## Finding the shear strain between [001] and [110] that gives SiC (zinc blende) the wanted band gap

The question is at which shear strain between [001] and [110] the band gap of SiC (zinc blende) reaches 1.37 eV, within 0.02 eV. I answered it with PBE calculations in FLEUR. The crystal structures were relaxed beforehand with a different method, PBEsol. Runs are limited to 0, +1.8, +3.6 and +5.4 %, and no other settings are available.

I started at +3.6 % and got 1.14 eV. The value is below the target, but a single run doesn't show the direction. A second run at +1.8 % gives 1.26 eV. From the last two runs, a linear estimate gives about +0.2 %. The next run is at 0 %, the closest setting available, and it gives 1.36 eV. That's within the tolerance, so the search is done.